The work function of NbAsP (C2/m) depends on the thickness of a film with (100) faces. Runs with r2SCAN in VASP 6.6.1 are used to find where it comes to 4.32 eV, within 0.03 eV. Runs can only be done at 4, 7.9, 11.9 and 15.8 Å. Nothing in between is available.

We start at 11.9 Å and obtain 3.75 eV. With the value too low and no trend from one run, the next calculation at 15.8 Å gives 3.74 eV.

Moving in the opposite direction, to 7.9 Å, gives 3.82 eV. The target is still ahead in the same direction. At 4 Å, the result is 4.33 eV. This lies within the tolerance, and the search ends.